Among 9 crystals of space group R3m, the search looks for a formation energy of -0.180 eV/atom, allowing 0.040 eV/atom. Each candidate is calculated separately with SevenNet-0+D3(BJ) in SevenNet. Previous calculations provide the following mean nearest-neighbour distance for the candidates.

| candidate | mean nearest-neighbour distance (Å) |
|---|---|
| AlGa4P5 | 2.3556 |
| ZnSiN2 | 1.7867 |
| AuBiAsI | 2.6399 |
| MgCdS2 | 2.4630 |
| AlGa4N5 | 1.9337 |
| BiSbTe3 | 3.0602 |
| Ga2In2SbAs3 | 2.5502 |
| AlGa4As5 | 2.4551 |
| MgZn6O7 | 1.9867 |

For crystals of space group R3m, earlier results link a larger mean nearest-neighbour distance to a higher formation energy in most cases. Candidates are chosen with this in mind. The search starts with MgZn6O7, which gives -1.654 eV/atom. Below target, so the next candidate is BiSbTe3, with a larger mean nearest-neighbour distance of 3.0602 Å. It gives -0.199 eV/atom. The search ends with this crystal.